At what strain along [001] under uniaxial stress does the mean nearest-neighbour distance of ZrHfO4 (Pmmn) reach 2.0749 Å within 0.0005 Å? Runs with PBE in VASP 6.6.1 settle this. Calculations are available only at -0.8, 0, +0.8 and +1.6 %, so the answer must be chosen from these settings.

The first run, at 0 %, gives 2.0715 Å. This is too low, and one run does not show which way to go, so a second run follows at -0.8 %. It gives 2.0747 Å. This meets the target of 2.0749 Å within the tolerance, and no further runs are needed.